Finding a crystal with a given net spin moment per atom among films with (10-10) faces

In this example we search among 8 films with (10-10) faces. The goal is a net spin moment per atom of 1.4 μB, within 0.1 μB. We run PBE calculations in VASP, one candidate after another. For each candidate, the mean nearest-neighbour distance has been calculated before. These values are collected below.

\begin{tabular}{lrrr}
\hline
candidate & crystal structure & film & mean nearest-neighbour distance (Å) \\
\hline
Co2Rh(10-10) & CdI2 type & 11.3 Å & 2.450 \\
Cr3Sb2As(10-10) & – & 10 Å, As at the surface & 2.656 \\
CrTe(10-10) & NiAs type & 3.6 Å & 2.810 \\
MnTe(10-10) & NiAs type & 14.6 Å & 2.816 \\
FeTe(10-10) & NiAs type & 14.3 Å & 2.574 \\
CoRu(10-10) & P-3m1 & 6.9 Å & 2.481 \\
MnCrSe2(10-10) & P-3m1 & 6.6 Å & 2.595 \\
Nb2MoN3(10-10) & – & 8 Å, Mo at the surface & 2.147 \\
\hline
\end{tabular}

We can use earlier results for films with (10-10) faces. In these, a larger mean nearest-neighbour distance usually comes with a larger net spin moment per atom. So the mean nearest-neighbour distance helps us choose.

Our first choice is MnTe(10-10). For it we obtain 2.1 μB.

The value lies above the target. The next candidate should have a smaller mean nearest-neighbour distance. MnCrSe2(10-10) has 2.595 Å, and it gives 2.0 μB.

This result is too high. So we pick a crystal with a smaller mean nearest-neighbour distance. We choose Co2Rh(10-10), whose mean nearest-neighbour distance is 2.450 Å. It gives 1.4 μB.

That is a match. The crystal meets the target of 1.4 μB, and the search ends after three runs.